Among 11 crystals that contain sulfur, I looked for one with a maximum zone-centre phonon frequency without LO shift of 349.46 cm⁻¹ within 20.00 cm⁻¹, calculating the maximum zone-centre phonon frequency without LO shift with PBEsol in the unnamed code for one candidate at a time. For all candidates the mean atomic mass is available beforehand. I list it in the following table.

| candidate | structure | mean atomic mass (u) |
|---|---|---|
| GaInS3 | R3c | 56 |
| ZnAg2SiS4 | Pmn2_1 | 55 |
| Be4CdSe2S3 | R3m | 40 |
| Cu2HgGeTeSeS2 | Cm | 84 |
| CdS | rock salt | 72 |
| Zn3TeS2 | P3m1 | 65 |
| Hg3SeS2 | Imm2 | 124 |
| AlGaCu2S4 | I-4 | 44 |
| CuGeSN | P6_3mc | 46 |
| MgHg2S3 | Imm2 | 87 |
| PbSnS2 | R-3m | 98 |

The choice of candidates was guided by earlier results for crystals that contain sulfur, in which a higher mean atomic mass was mostly accompanied by a lower maximum zone-centre phonon frequency without LO shift.

I began with Zn3TeS2 and found a maximum zone-centre phonon frequency without LO shift of 328.47 cm⁻¹.

The value falls short of the target. I therefore chose a candidate with a lower mean atomic mass, namely GaInS3 (56 u), and obtained 347.08 cm⁻¹.

This crystal is therefore the one I was looking for.